For 8 crystals of space group Pm-3m, the Young's modulus is calculated successively with optB88-vdW in CP2K until one is found with a value of 68.1 GPa, within 4.0 GPa.

Earlier calculations provide the formation energy of each candidate, as listed in the following table.

```
candidate  formation energy (eV/atom)
Cd3PbSe4                      -0.5236
Cd4Te3S                       -0.4037
Cs3RbH4                       -0.2973
CdPb3Se4                      -0.5754
CsRb3H4                       -0.2938
SnPb3Te4                      -0.4119
LaSc3As4                      -1.3696
Ti3AuC                        -0.7157
```

Among crystals of space group Pm-3m, previous calculations indicate that a higher formation energy generally accompanies a lower Young's modulus. The search is directed accordingly.

The search begins with Cd4Te3S, for which the calculation gives 61.4 GPa. This result is too low, so a crystal with a lower formation energy is taken next: SnPb3Te4, whose formation energy is -0.4119 eV/atom. It gives 58.2 GPa. The result for SnPb3Te4 moved away from the target, contrary to the rule of thumb, which shows that the formation energy does not determine the outcome alone. The search continues nonetheless. As the result is too low, CdPb3Se4 is chosen next, its formation energy of -0.5754 eV/atom being lower. It produces 64.4 GPa. This crystal is therefore the one sought, and the search concludes.